We seek the thickness of a film with (100) faces at which the band gap of Y2ScInN4 (I-4m2) comes to 1.154 eV, within 0.007 eV. Each run is a calculation with PBE in GPAW. The available runs are limited to 4.8, 7.2, 9.6 and 12 Å.

The first run, at 7.2 Å, gives 1.071 eV.

The result lies below the target. A single run cannot reveal the trend, so the next run is at 12 Å. The value there is 1.158 eV.

This lies within the tolerance. The search ends here.